How the biaxial strain in the (001) plane is chosen to give SiGe3O8 (Immm) a wanted volume per atom

At which biaxial strain in the (001) plane does the volume per atom of SiGe3O8 (Immm) come to 8.98 Å³, within 0.02 Å³? This is found out here by a series of calculations with PBE, carried out in VASP. It should be kept in mind that runs are possible at -3, -2, -1 and 0 % and at no other settings.

A value of 9.31 Å³ is found in the first run, which is made at 0 %.

So far the result is too high. It is known that stretching a crystal usually gives it more volume. Accordingly, −2 % is tried next, and 8.99 Å³ is obtained.

The difference from the target, 8.98 Å³, is now within the tolerance, so the search can be ended.